I sought the pressure at which the minimum direct gap of Sc2O3 (R-3c) reaches 4.308 eV within 0.005 eV, using PBE calculations in SIESTA 5.4.2. Calculations can be carried out only at the following settings: 0, 2, 4 and 6 GPa.

The first run, at 6 GPa, gave 4.338 eV. Starting from an extreme setting gave a value that was too high. With every remaining setting on one side, 2 GPa was tried next, and the result was 4.272 eV. A linear estimate from the last two runs places the target near 4.2 GPa. I therefore ran at 4 GPa, the closest setting available, and obtained 4.305 eV. The result agrees with the target within the tolerance, and the search was complete after three runs.

Below, each of the runs described above appears in the order in which I performed it.

```
pressure (GPa)  minimum direct gap (eV)
6                                 4.338
2                                 4.272
4                                 4.305
```